### A prescribed density for NbCo2 (cubic Laves) and the biaxial strain in the (110) plane required to reach it

It is asked at which biaxial strain in the (110) plane the density of NbCo2 (cubic Laves) reaches 9.528 g/cm³, within 0.010 g/cm³. The question is answered by calculations with PET-MAD-S 1.6 in UPET. The settings open to calculation are restricted to -2.25, -1.5, -0.75 and 0 %.

A first calculation is made at 0 %, giving 9.440 g/cm³. Because the current result is too low and stretching a crystal usually lowers its density, the search proceeds to -0.75 %. The value found there is 9.524 g/cm³. This value lies within the tolerance of the target, so the search is concluded after two runs.